Y5Ni2Bi (I4/mcm): adjusting the biaxial strain in the (001) plane to obtain a set mean nearest-neighbour distance

The question was at which biaxial strain in the (001) plane Y5Ni2Bi (I4/mcm) would have a mean nearest-neighbour distance of 2.8674 Å, to within 0.0020 Å. Calculations with PET-OMAD-S in UPET were used to answer it. Because runs were possible at -2.4, -1.2, 0, +1.2 and +2.4 % only, the search was restricted to this set of settings.

A first run was made at 0 %. It gave 2.8932 Å.
At this point the value was too high. From physics, stretching a crystal usually moves its atoms apart. Following this, -2.4 % was run next and gave 2.8667 Å.
The result was within the tolerance, and the search ended here after two runs.
By interpolating between the runs, I estimated that exactly 2.8674 Å would be reached at about -2.34 %.